The search concerns IrBi2 (P2_1/c) and asks which thickness of a film with (010) faces brings its mean nearest-neighbour distance to 2.6662 Å, within 0.0010 Å. The answer is obtained from PBEsol calculations in VASP 6.6.1. Calculations are available only at 3.4, 6.8, 10.2 and 13.6 Å.

Starting at 10.2 Å, the calculation gives 2.6696 Å. This is above the target. As a single run does not show which direction to take, a second run is made at 13.6 Å. It gives 2.6794 Å. As the last step increased the deviation from the target, the direction is reversed. The calculation at 6.8 Å yields 2.6663 Å. The value is thus close enough to the target of 2.6662 Å, and the search concludes.